In this example we want to find the biaxial strain in the (110) plane at which the minimum direct gap of Zr2HfTiO8 (I-42m) comes to 3.981 eV, within 0.006 eV. We answer this with calculations using r2SCAN in the unnamed plane-wave code. Only -3, -2, -1 and 0 % are available as settings for the runs, and any answer must be chosen from among them.

A first run at -1 % gives us 4.023 eV. This is too high, but from a single run we cannot yet tell which way to go, so we make a second run at -3 %. It gives 3.936 eV. A straight line through the last two runs reaches the target at about -2.0 %. The nearest setting available is -2 %, and it gives 3.982 eV. The result lies within the tolerance, which means the search is finished. Reaching 3.981 eV took three runs.